**Sifting through crystals of space group I-4m2 for a given transverse speed of sound**

Calculations with MACE-MPA-0 in MACE 0.3.16 are made one candidate at a time, to find which of 12 crystals of space group I-4m2 has a transverse speed of sound of 2.102 km/s, within 0.080 km/s. Earlier calculations already give the volume per atom of each candidate, as the table shows.

```
candidate   volume per atom (Å³)
HfGe2SnO8                   11.9
Na2LaNdO4                   16.2
ZrGeO4                      13.0
Ga3AsP2                     21.8
LaNbSiGeO8                  12.8
GdScSi4                     18.0
HfNbO4                      13.8
ZrSiO4                      11.8
ScTaSi2O8                   10.8
Zr2TiSiO8                   12.1
ZrHfSi2S8                   21.4
AlIn2SbAs2                  29.3
```

A useful pattern holds for crystals of space group I-4m2 in earlier results: a larger volume per atom mostly comes with a lower transverse speed of sound. First up is Zr2TiSiO8, with a result of 4.012 km/s. Too high, then. Next is AlIn2SbAs2, whose volume per atom of 29.3 Å³ is larger, and it yields 2.129 km/s. Done: AlIn2SbAs2 gives 2.129 km/s, which meets the target after two runs.